The question here is at which biaxial strain in the (0001) plane the density of NbV2N3 (P-6) reaches 6.37 g/cm³, within 0.01 g/cm³. It is answered with rSCAN calculations in GPAW. For this question the available runs cover 0, +0.75, +1.5 and +2.25 % only.

The search begins at 0 %, where the result is 6.52 g/cm³. The value so far is too high, and since stretching a crystal usually lowers its density, the next setting to try is +0.75 %, which gives 6.45 g/cm³.

By a linear estimate from the last two runs, the target should lie near +1.61 %. Using the closest available setting, +1.5 %, gives 6.37 g/cm³. The result lies within the allowed deviation from the target, so the search ends after three runs.